Using PBEsol in the unnamed code, we look for the share of P replaced by Sb that brings the lattice parameter a of BP (wurtzite) to 3.678 Å, allowing a tolerance of 0.020 Å. Calculations are available only at the following settings: 0, 16.7, 66.7, 83.3 and 100 %.

At 16.7 %, the initial run returns 3.258 Å.

This is too low, and a single run does not show which way to go, so a second run is made at 66.7 %. It gives 3.504 Å.

The last step went in the right direction but not far enough, so the next run goes further, to 83.3 %. It gives 3.591 Å.

Fitting a straight line to the last two results gives an estimate of about 100 %. The nearest available choice is 100 %, where the calculation returns 3.675 Å.

That result is close enough to the target, so no further runs are needed. In total the search took four runs.